This entry determines, by calculations with rVV10 in the unnamed plane-wave code, the biaxial strain in the (001) plane that brings the volume per atom of WTeSe (Cm) to 23.76 Å³ within 0.06 Å³. Only the settings -1.6, -0.8, 0, +0.8 and +1.6 % may be used for the runs.

Starting at +1.6 %, one obtains 24.66 Å³. The search has so far produced a value that is too high. Because stretching a crystal usually gives it more volume, it proceeds to +0.8 %, where the result is 24.36 Å³. A straight line through the last two runs reaches the target at about −0.80 %. The nearest available setting, −0.8 %, gives 23.74 Å³. With 23.74 Å³ at −0.8 %, the result is within tolerance, and the search ends after three runs.